My aim is a crystal among 10 crystals of space group Fm-3m with a band gap of 2.088 eV, give or take 0.300 eV. I run PBE+D3(BJ) calculations in GPAW for one candidate after another. The starting point was a set of structures relaxed earlier with PBEsol.

For every candidate I already have the mean atomic mass, given in this table.

\begin{tabular}{lr}
\hline
candidate & mean atomic mass (u) \\
\hline
Ba3Sr & 124.90 \\
NaPF6 & 20.99 \\
NaLi7F8 & 13.97 \\
Cs2AgSbI6 & 125.69 \\
NaSr2ClO6 & 32.97 \\
NaSr2BrO6 & 37.41 \\
NaSr2IO6 & 42.11 \\
Cs2AgSbBr6 & 97.49 \\
Cs2AgSbCl6 & 70.81 \\
K2SiF6 & 24.47 \\
\hline
\end{tabular}

For crystals of space group Fm-3m, the band gap is mostly smaller where the mean atomic mass is higher, according to earlier results. This guided my choice. I started with Ba3Sr. Its band gap comes out as 0.000 eV. The value is below the target. I therefore chose Cs2AgSbBr6, with its lower mean atomic mass of 97.49 u, and got 0.697 eV. From a linear estimate over the last two runs, the mean atomic mass should be about 42.79 u. The closest remaining candidate is NaSr2IO6 at 42.11 u, which gives 2.660 eV. Drawing a straight line through the two latest results suggests a mean atomic mass of roughly 58.25 u. The closest remaining crystal is Cs2AgSbCl6, at 70.81 u, which yields 1.203 eV. The search ends here without a match. Going by my results and the rule that guided the search, the wanted crystal should have a mean atomic mass from 42.11 u to 70.81 u. None of the untried candidates lies in that interval. The nearest I came was 2.660 eV, for NaSr2IO6.